The minimum direct gap of InN (wurtzite) should come to 0.78 eV, within 0.01 eV. I searched for the pressure that does this, using HSE06 in VASP. All crystal structures come from an earlier relaxation with PBEsol. We can only run it at 0, 1.5, 3 and 4.5 GPa.

First I tried 3 GPa. The result was 0.82 eV. That is too high. One run doesn't tell which way to go, so I ran a second one at 4.5 GPa. It gave 0.86 eV.

A linear estimate from the last two runs puts the target near 1.5 GPa. I used 1.5 GPa, the closest setting available. The result was 0.78 eV. This lies within the tolerance of the target. The search took three runs.